# Finding the pressure that gives AgGaS2 (I-42d) the right lattice parameter a

The question is which pressure gives AgGaS2 (I-42d) a lattice parameter a of 5.606 Å, within a tolerance of 0.003 Å. Each step is a calculation with LDA, carried out in SIESTA 5.4.2. Because runs can only be performed at 0, 1, 2 and 4 GPa, the question comes down to choosing among these settings.

At 0 GPa, the opening run comes out at 5.623 Å.

So far the result is too high. Physics offers a guide here: pressure usually shortens the lattice parameters. Following that hint, the next run uses 1 GPa and yields 5.605 Å.

This is within the tolerance of the target value, so no further runs are needed.